### Dependence of the band gap of SiGeO4 (Cmmm) on biaxial strain in the (001) plane

The aim is the biaxial strain in the (001) plane that brings the band gap of SiGeO4 (Cmmm) to 2.85 eV within 0.01 eV. The calculations use PBEsol in FLEUR MaX-R8.1. Calculations are available only at 0, +0.8, +1.6 and +2.4 %.

A first run at +0.8 % returns 2.94 eV.

Since the result exceeds the target and the direction of change is not yet known, a second run follows at +2.4 %, yielding 2.76 eV.

Drawing a straight line through the last two results gives about +1.60 % for the target. At +1.6 %, the nearest setting available, the result is 2.85 eV.

The result meets the target of 2.85 eV within the tolerance, ending the search after three runs.